Pressure as a route to a target mean nearest-neighbour distance in GeSb2Se4 (I-4m2)

The question is at which pressure the mean nearest-neighbour distance of GeSb2Se4 (I-4m2) reaches 2.7199 Å, within 0.0040 Å. Calculations with PET-OMAD-S in UPET 0.3.1 answer it. Calculations are available only at 0, 1.5, 3, 4.5 and 6 GPa, so the answer must be chosen from these settings.

At 4.5 GPa, the starting point, the result is 2.7111 Å. The value so far is too low. Since pressure usually brings the atoms closer together, the next run uses 3 GPa, which gives 2.7313 Å. The search ends without a match. Neighbouring settings 3 GPa and 4.5 GPa give results on either side of 2.7199 Å, neither within the tolerance. Of the two, 4.5 GPa comes closest with 2.7111 Å. Interpolating linearly between them gives about 3.8 GPa for the target.